The aim was to find the biaxial strain in the (0001) plane for which the mean nearest-neighbour distance of PbS (P6_3mc) equals 2.6742 Å to within 0.0020 Å. To this end, r2SCAN+rVV10 calculations were run with VASP. Only the settings -2, -1, 0, +1 and +2 % can be used for the runs.

A first calculation was made at 0 %, yielding 2.6821 Å. A value that is too high has been obtained up to this point. Since stretching a crystal usually moves its atoms apart, the setting -2 % is selected next, and the result is 2.6672 Å.

Drawing a straight line through the last two points yields about -1.1 % for the target. The next run was therefore performed at -1 %, giving 2.6746 Å. This lies within the tolerance, and the search is ended.

In the table below, each run described above is given in the order of execution.

```
strain (%)  mean nearest-neighbour distance (Å)
0                                        2.6821
-2                                       2.6672
-1                                       2.6746
```